Which strain along [100] under uniaxial stress brings the transverse strain of AgIrWMo (Pmm2) to 0.214 %? We accept anything within 0.040 %. To find out, we run LDA in VASP. There are runs at -1.6, -0.8, +0.8 and +1.6 %. Those are the only settings we can use.

First try: -1.6 %. That gives 0.421 %. Right now we are too high. From physics, a crystal that is stretched in one direction usually shrinks across it. So the next run should use +0.8 %. That run gives -0.207 %. From a straight line through the last two runs, the target sits at roughly -0.81 %. Running at -0.8 %, the closest option, gives 0.211 %. This is close enough to 0.214 %. We are done, after three runs.

The table below lists every run described so far. They appear in the order in which they were done.

| strain (%) | transverse strain (%) |
|---|---|
| -1.6 | 0.421 |
| 0.8 | -0.207 |
| -0.8 | 0.211 |